To find a crystal among 12 crystals of space group P3m1 that contain carbon with an elastic constant C13 of 23.74 GPa (within 4.00 GPa), I calculated candidates one at a time using PET-OMat-S in UPET 0.3.1.

Based on earlier calculations, the candidates have the following formation energy:

```
candidate,formation energy (eV/atom)
ZrTi2CN2,-1.4652
Ti2Mo2CN3,-0.7950
V3Al2WC2,-0.4394
TaNbC,-0.5715
NbSnPbC,0.6598
Ti2WSiC4,0.0366
Ti3Ta3Si2C4,-0.7644
Zr2Si3C5,-0.0730
TaNbVC3,-0.5214
Ta3Mo3Si2C4,-0.3878
VMoSi2C4,0.0711
HfMoC,-0.4614
```

Among crystals of space group P3m1 that contain carbon, a higher formation energy mostly goes with a lower elastic constant C13, at least in earlier results. That is a useful guide here.

The first candidate is ZrTi2CN2, and its elastic constant C13 comes out as 154.53 GPa. Since the result is above the target, I picked Ti2WSiC4, with a higher formation energy of 0.0366 eV/atom, and got 143.37 GPa. To bring the value down, NbSnPbC is next, as its formation energy is higher (0.6598 eV/atom). The result is 26.41 GPa. With that, the search is over, since this crystal meets the target within tolerance.